The question was at which pressure the mean nearest-neighbour distance of CdSe (wurtzite) reaches 2.597 Å, within 0.003 Å. We answered it with PBEsol calculations in GPAW 26.7.0. The possible settings were 0, 1, 2 and 4 GPa, and runs were restricted to these.

We started at 4 GPa, which gave 2.573 Å. Because pressure usually brings the atoms closer together and the last result was too low, the next setting followed directly: 2 GPa. Its run gave 2.599 Å. This was within the tolerance, so the search ended after two runs.